Target: an in-plane stress of −8.4 GPa for HoB2 (P6/mmm), within 0.8 GPa, set by biaxial strain in the (0001) plane. Runs use r2SCAN in the unnamed plane-wave code. Runs can be performed at -2, -1, +1 and +2 % and at no other setting.

Starting at +2 % gives 7.6 GPa.

With the value too high and given that more stretching needs more tensile stress, the next run uses −1 %. It gives −4.1 GPa.

By a straight line through the last two results, the target lies at about −2.1 %. Run at the nearest setting, −2 %: −8.5 GPa.

The target −8.4 GPa is met within the tolerance, which ends the search after three runs.

Below, the same runs appear in the order in which they were carried out.

| strain (%) | in-plane stress (GPa) |
|---|---|
| 2 | 7.6 |
| −1 | −4.1 |
| −2 | −8.5 |